Which of 15 crystals of 5 elements has a formation energy of -1.16 eV/atom, within 0.07 eV/atom? Calculations with r2SCAN in the unnamed plane-wave code answer this, one candidate at a time.

Previous calculations have already established the volume per atom of the candidates, and these values are listed here.

```
candidate,volume per atom (Å³)
CoNiIrRuSi8 (Pmm2),13.85
ZnAlGaSiAs4 (I-4),22.14
AlGa2InSbAs3 (Cm),25.64
YNbSiGeS8 (I-4m2),21.97
Mg4Si2GeSnN8 (P1),11.64
Ni2Ru2Si2GeSn (Pm),14.36
TiZnCu2Se2S2 (Fmm2),20.31
SrCaZrTiO6 (P-42c),12.54
GaIn3Sb2AsP (Pm),29.36
MgGaInSnN4 (Pm),13.64
MgZn3SiSnO8 (R3m),10.57
Y2Sc2Ga2InN7 (Imm2),12.00
Cd2Cu4Si2TeSe7 (Cm),23.48
MgAg2GeSe2S2 (Fmm2),24.07
Nb2PtIrW2Mo2 (P1),16.05
```

Among crystals of 5 elements, a larger volume per atom has mostly gone together with a higher formation energy in earlier results. The search makes use of this tendency. The first candidate is Cd2Cu4Si2TeSe7, whose formation energy comes out as -0.34 eV/atom. This is too high, so a crystal with a smaller volume per atom comes next: Nb2PtIrW2Mo2, whose volume per atom is 16.05 Å³. It gives -0.19 eV/atom. The result for Nb2PtIrW2Mo2 departs from the target, against the rule of thumb, which makes clear that the volume per atom is not all that counts. The search proceeds nonetheless. Since the result exceeds the target, we turn to a smaller volume per atom and take MgZn3SiSnO8, with 10.57 Å³, which gives -2.08 eV/atom. The last two results, read as a straight line, place the target at a volume per atom of about 13.24 Å³. This points to MgGaInSnN4, the nearest of the remaining candidates at 13.64 Å³, which gives -0.39 eV/atom. A linear estimate through the last two points gives a volume per atom of about 12.24 Å³ for the target. The remaining candidate closest to this is Y2Sc2Ga2InN7, with 12.00 Å³, and the calculation gives -1.14 eV/atom. The value lies within the tolerance, so this is the crystal the search was meant to find.